The question here is which of 11 crystals of space group Cm has an effective electron mass of 0.12 mₑ, within 0.03 mₑ. The effective electron mass is calculated with r2SCAN in GPAW, one candidate at a time. Before these calculations, all structures had been relaxed with PBEsol. Earlier calculations provide the band gap for all candidates. They are collected here.

```
candidate	band gap (eV)
RbPTeH2O3	3.36
Sc5AlN6	1.09
KPTeH2O3	3.49
GaInP2	1.57
MgCd3Se2S2	1.55
YGa4InN6	1.73
CsPTeH2O3	3.15
Ga2InP3	1.51
TlGeI2Br	0.93
NaPTeH2O3	3.39
NaLuC4	2.52
```

Earlier results for crystals of space group Cm show that those with a larger band gap mostly have a larger effective electron mass. This guides the choice of the next candidate.

1. The first candidate is NaPTeH2O3, whose effective electron mass comes out at 0.66 mₑ.
2. Since the result exceeds the target, the next choice is GaInP2, whose band gap of 1.57 eV is smaller. It yields 0.11 mₑ.

So this is the crystal that was looked for, and no further candidates need to be checked.